At which pressure does AlInSbAs (R3m) have a lattice parameter c of 21.34 Å? Tolerance 0.01 Å. Runs use PBE in VASP 6.6.1. We can compute at 0, 0.5, 1 and 2 GPa and at no other settings.

First run at 0 GPa: 21.41 Å. The result is too high. From physics, pressure usually shortens the lattice parameters. So the search goes to 1 GPa. It gives 21.27 Å.

From a straight line through the last two results: about 0.50 GPa. Nearest setting, 0.5 GPa, gives 21.34 Å. That is within the tolerance. We stop here.

Run list, oldest first:

```json
[
  {"pressure (GPa)": 0, "c (Å)": 21.41},
  {"pressure (GPa)": 1, "c (Å)": 21.27},
  {"pressure (GPa)": 0.5, "c (Å)": 21.34}
]
```